Finding the share of As replaced by Bi that gives InAs (zinc blende) the wanted Debye temperature

To find the share of As replaced by Bi that gives InAs (zinc blende) a Debye temperature of 189.3 K (within 6.0 K), I ran the unnamed code with PBEsol at several settings. The calculations can only be done at 0, 25, 50, 75 and 100 %, so those are the values to pick from.

The first run, at 50 %, gave 173.4 K. That is too low. One run doesn't tell which way to go, so I ran a second one at 100 %. It gave 141.5 K. A straight line through the last two runs reaches the target at about 25 %. The nearest available setting is 25 %. It gave 202.8 K. The search ends without a match. The target of 189.3 K lies between the results for 25 % and 50 %, which are neighbouring settings. Both miss the tolerance. 25 % comes closest, with 202.8 K. A line between the two points gives about 36 %.